For InTe (rock salt), the pressure was sought at which the Drude plasma energy equalled 6.95 eV to within 0.05 eV. The Drude plasma energy was calculated with PBE using VASP 6.6.1. No settings other than 0, 2, 4, 6 and 8 GPa could be used for the runs.

A first calculation was carried out at 8 GPa and gave 7.36 eV. Because the opening run sat at an extreme of the range and its result exceeded the target, the search continued from the one side left open. Setting 4 GPa was tried next and yielded 6.98 eV. As this was within the tolerance, the search stopped at that point.